Which of the crystals that contain tungsten has the wanted density of states near the Fermi level?

The aim is to find, among 12 crystals that contain tungsten, a crystal whose density of states near the Fermi level is 0.303 states/eV per atom within 0.020 states/eV per atom. We calculate one candidate after another, using PBE in VASP 6.6.1. For each candidate, the volume per atom is available from previous calculations and is listed below.

```
candidate        volume per atom (Å³)
AlCuRuW (Pmmm)                 14.231
Al3W (I4/mmm)                  15.197
Ta3WC2N2 (Cm)                  11.011
TiTaW2 (P4mm)                  16.719
TiNbWN3 (Imm2)                 10.221
VW2Si6 (C2/m)                  13.406
AlWMo (Imm2)                   15.734
W5Mo (Cmmm)                    16.100
NbW2 (I4/mmm)                  16.701
NbWSb2 (P-6m2)                 20.677
TaNb2WP4 (R3m)                 16.460
Ta2CrWN2 (P4mm)                11.893
```

Within crystals that contain tungsten, earlier results show the volumes per atom and densities of states near the Fermi level mostly rising together, with a larger volume per atom usually meaning a higher density of states near the Fermi level. This is what guides our choice.

1. We start with AlWMo, which gives 0.643 states/eV per atom.
2. That is too high, so next comes a crystal with a smaller volume per atom: Ta2CrWN2, whose volume per atom is 11.893 Å³. It gives 0.283 states/eV per atom.

So this is the crystal in question, and no further candidates need to be checked.